Exercise: matching an effective hole mass within a set of crystals that contain yttrium

We are given 10 crystals that contain yttrium and need one with an effective hole mass of 0.734 mₑ, to within 0.050 mₑ. Candidates are calculated one by one using revTPSS in VASP. These values were computed on structures relaxed beforehand with PBE. Before starting, we collect the band gap of each candidate from earlier calculations in a table.

| candidate | structure | band gap (eV) |
|---|---|---|
| YInN2 | R-3m | 1.42 |
| YScAl2O6 | P-3m1 | 3.78 |
| YAlO3 | cubic perovskite | 2.86 |
| LuYAl2O6 | P-3m1 | 3.55 |
| Y2TaNbO8 | C2 | 3.78 |
| YSc3InN5 | R3m | 0.51 |
| YScInN3 | I4mm | 0.67 |
| YAl2BN4 | P3m1 | 1.83 |
| LaYAl2O6 | P-3m1 | 3.37 |
| LaLuY2O6 | P3m1 | 4.02 |

To guide the choice, we use a trend from earlier results for crystals that contain yttrium: those with a larger band gap mostly have a larger effective hole mass.

To start, we take YInN2, which gives 0.609 mₑ. To bring the value up, the next candidate has a larger band gap: YAl2BN4 (1.83 eV). It returns 0.674 mₑ. As the value falls short of the target, the next candidate should have a larger band gap. This is YAlO3, at 2.86 eV, which gives 0.733 mₑ. With this crystal the search ends after three runs.